**Finding the right pressure for a chosen Fermi velocity in AlNi (CsCl type)**

We set out to find which pressure gives AlNi (CsCl type) a Fermi velocity of 7.49 ×10⁵ m/s, within 0.01 ×10⁵ m/s, by calculating with PBE in VASP 6.6.1. The calculations can only be run at a fixed set of settings, however: 0, 3, 6, 9 and 12 GPa.

At 0 GPa, the starting point, the result is 7.26 ×10⁵ m/s. The search began at an extreme setting, and the result came out too low. That leaves settings on one side only. Trying 6 GPa next gives 7.39 ×10⁵ m/s. A linear estimate from the last two runs points to roughly 10.6 GPa, so the next run is at 12 GPa, the nearest available, giving 7.51 ×10⁵ m/s. The runs at 6 GPa and 12 GPa fall either side of the target, so 9 GPa, lying between them, comes next. The result is 7.45 ×10⁵ m/s. The search ends without a match. The target of 7.49 ×10⁵ m/s lies between the results for 9 GPa and 12 GPa, which are neighbouring settings, but neither comes within the tolerance. The closer of the two is 12 GPa, at 7.51 ×10⁵ m/s, and a straight line between the two results would reach the target at about 11.0 GPa.